We look for the pressure that brings the volume per atom of Al6CuRu2 (C2/m) to 13.57 Å³, to within 0.04 Å³, calculating with PET-OMAD-S in UPET 0.3.1. The settings available for the runs were 0, 2.5, 5 and 10 GPa, and no others.

We start at 10 GPa, which gives 12.96 Å³.

The value so far is too low. Since pressure lowers the volume per atom, the next setting should lie on the side that corrects this, so we try 5 GPa, which gives 13.34 Å³.

A straight line through the last two runs reaches the target at about 2.0 GPa. The nearest available setting is 2.5 GPa, which gives 13.56 Å³.

With this result inside the tolerance, we can stop the search.

Below is the full list of runs from this part of the work, in chronological order.

```
pressure (GPa)  volume per atom (Å³)
10                             12.96
5                              13.34
2.5                            13.56
```